### Biaxial strain in the (10-10) plane as a means to set the volume per atom of CrInO3 (R3c)

We determine, with MACE-MPA-0 in MACE, the biaxial strain in the (10-10) plane at which CrInO3 (R3c) attains a volume per atom of 11.65 Å³ to within 0.03 Å³. The accessible settings are restricted to -2, -1, 0, +1 and +2 %.

The run at 0 % returns 11.52 Å³. The current value is too low, and stretching a crystal usually gives it more volume. The search therefore moves to +2 %, with 11.77 Å³. A linear estimate from the last two runs points to about +1.0 %. We run the nearest setting, +1 %, and obtain 11.64 Å³. With this result within tolerance, the search for 11.65 Å³ ends.